Strain normal to the plane of MnCoNi6 (P4/mmm) as a function of biaxial strain in the (001) plane

The question is at which biaxial strain in the (001) plane the strain normal to the plane of MnCoNi6 (P4/mmm) reaches −1.437 %, within 0.200 %. I answered it with MEAM calculations in LAMMPS. Any run would have to use one of -1.6, -0.8, +0.8 and +1.6 %.

The first run, at +1.6 %, gives −1.889 %. The current value is too low. The relevant fact here is that a crystal that is stretched in a plane usually gets thinner across it. Following it, the next setting is −0.8 %. That run gives 0.939 %. Since the target falls between −0.8 % and +1.6 %, I tried +0.8 %. That gives −0.953 %. So there is no setting that works. −1.437 % lies between what +0.8 % and +1.6 % give, and they are adjacent. Both results are outside the tolerance. Of the two, +1.6 % is closer at −1.889 %. A straight-line estimate gives about +1.21 % for the target.